### Setting the distance to the site's neighbours of Fe3CoNi2 (P3m1) by adjusting the share of Ni replaced by Pt

For Fe3CoNi2 (P3m1), I determine with SevenNet-0 calculations in SevenNet the share of Ni replaced by Pt at which the distance to the site's neighbours comes to 2.5951 Å within 0.0030 Å. The settings available to me were 0, 8.33, 16.67 and 25 %, and I have no results in between.

The initial run at 16.67 % gives a value of 2.6452 Å. The value so far exceeds the target. To find the right direction, I make a second run at 8.33 % and find 2.6350 Å. Since the previous step went the right way but not far enough, the next run is at 0 %. The result is 2.5938 Å. This is close enough to 2.5951 Å to meet the tolerance, and I stopped there.